Adjusting pressure to reach a target mean nearest-neighbour distance in HfTi3Se8 (C2/m)

This section reports on a search for the pressure at which HfTi3Se8 (C2/m) attains a mean nearest-neighbour distance of 2.5098 Å, with a tolerance of 0.0005 Å. All runs use PET-MAD-S 1.6 in UPET 0.3.1. Runs are possible at 0, 0.5, 1, 1.5 and 2 GPa and at no other settings.

The initial run was made at 0 GPa and produced 2.5166 Å. Because pressure usually brings the atoms closer together, a value that is too high indicates which side of the range to pursue. The run at 0.5 GPa was chosen on that basis and yields 2.5140 Å. A linear estimate from the last two results places the target at about 1.31 GPa. The run was made at 1.5 GPa, the closest setting available, and yielded 2.5086 Å. The target is bracketed by the runs at 0.5 GPa and 1.5 GPa. An intermediate setting, 1 GPa, gives 2.5113 Å. No setting meets the tolerance. The neighbouring settings 1 GPa and 1.5 GPa give results on either side of the target of 2.5098 Å, but neither lies close enough to it. The closer of the two is 1.5 GPa, at 2.5086 Å. Linear interpolation between the two results places the target at approximately 1.28 GPa.